The task: find the pressure at which MoSi2 (I4/mmm) has a density of 6.16 g/cm³, to within 0.02 g/cm³. Each run is a PBE calculation in SIESTA. Only the settings 0, 3, 6, 9 and 12 GPa are available for runs.

The search begins at 6 GPa, which gives 6.33 g/cm³. The current value is too high. Since pressure raises the density, we choose 3 GPa, and the result is 6.24 g/cm³.

From the last two runs, a linear estimate puts the target at about 0.3 GPa. At 0 GPa, the nearest available setting, the result is 6.15 g/cm³. The result is within the tolerance, so no more runs are needed. The search took three runs.